This search covers 8 crystals of 5 elements. The aim is an effective electron mass of 1.7 mₑ, within 0.1 mₑ, calculated with r2SCAN in VASP 6.6.1, one crystal after another. The structures come from an earlier relaxation with PBE, a different method from the one used here. Earlier calculations give the band gap for each candidate, listed in the table below.

```
candidate      structure  band gap (eV)
BaSrLi2B6S12          P1            3.2
LuAlGaInO6            Cm            2.8
ZrHfTiGeO8           I-4            3.6
LaYAlGaO6             R3            5.3
K8Ag2Au2BiSb3         Cm            1.3
Li2Pt4BiAsO8        P4mm            0.8
AlInBAs2P         C222_1            0.8
ScGaSb2Te5Se          Pm            0.8
```

For crystals of 5 elements, earlier results link a larger band gap to a larger effective electron mass in most cases. That guides which candidate comes next.

The calculation for K8Ag2Au2BiSb3, our first pick, gives 0.4 mₑ. Too low. We pick ZrHfTiGeO8 with a larger band gap of 3.6 eV and obtain 2.6 mₑ. Linear estimate: a band gap of about 2.7 eV. Nearest remaining candidate: LuAlGaInO6 (2.8 eV). Result: 0.3 mₑ. We fit a straight line to the last two results and find a band gap of about 3.3 eV. Among the rest, BaSrLi2B6S12 (3.2 eV) is nearest. It gives 1.6 mₑ. This is the crystal we want, and the search ends.